**Searching crystals of space group R3c for a target formation energy**

This page follows a search among 13 crystals of space group R3c for a formation energy of -0.491 eV/atom, within 0.100 eV/atom. Each candidate gets its own MACE-MPA-0 calculation in MACE 0.3.16.

We start from the volume per atom of each candidate, which earlier calculations provide. These values appear in the table below.

| candidate | volume per atom (Å³) |
|---|---|
| MgSnO3 | 11.537 |
| LiTaS3 | 19.631 |
| LiTaO3 | 10.866 |
| AlBiS3 | 21.850 |
| GaInC3N6 | 13.095 |
| LiTaSe3 | 22.405 |
| TaAgS3 | 20.307 |
| ScTiO3 | 11.232 |
| GaInO3 | 11.429 |
| AlInO3 | 10.553 |
| Ag3AsS3 | 22.352 |
| GaInSe3 | 24.608 |
| CdSnO3 | 12.843 |

We choose candidates using a trend from earlier results for crystals of space group R3c: where the volume per atom is larger, the formation energy is mostly higher.

1. We begin with LiTaO3 and obtain a formation energy of -2.878 eV/atom.
2. This is too low, so we move to a crystal with a larger volume per atom: LiTaSe3, with 22.405 Å³. It gives -0.731 eV/atom.
3. A straight line through the last two results puts the target at a volume per atom of about 23.695 Å³. Of the crystals left, GaInSe3 comes nearest, with 24.608 Å³. It gives -0.416 eV/atom.

This is the crystal we look for, and no further candidates are needed.